The volume per atom of BP (wurtzite) depends on the biaxial strain in the (11-20) plane. Using PBEsol in Quantum ESPRESSO, we search for the setting that brings it to 11.29 Å³, within 0.04 Å³. Each run must use one of the following settings: -3.6, -2.4, -1.2 and 0 %.

The run at -3.6 % serves as a starting point and gives 10.84 Å³. The value obtained so far is too low. Since stretching a crystal usually gives it more volume, the next run uses -2.4 %, which gives 11.07 Å³.

A straight line through the last two runs reaches the target at about -1.3 %. The nearest available setting is -1.2 %, which gives 11.30 Å³. This agrees with the target of 11.29 Å³ within the tolerance, which concludes the search after three runs.